Calculations at the r2SCAN level with the unnamed code were used to find the thickness of a film with (11-20) faces for which the minimum direct gap of MgCdS2 (P3m1) equals 2.80 eV to within 0.01 eV. No runs are possible at settings other than 6.1, 8.1, 10.2 and 12.2 Å.

A value of 3.00 eV resulted from the initial run at 8.1 Å. As the result exceeded the target and one run does not indicate the direction, a second calculation was performed at 10.2 Å, yielding 2.86 eV. The result moved toward the target without reaching it. A run at 12.2 Å, further in the same direction, gave 2.81 eV. Agreement within the tolerance was thereby reached after three runs, and the search was ended.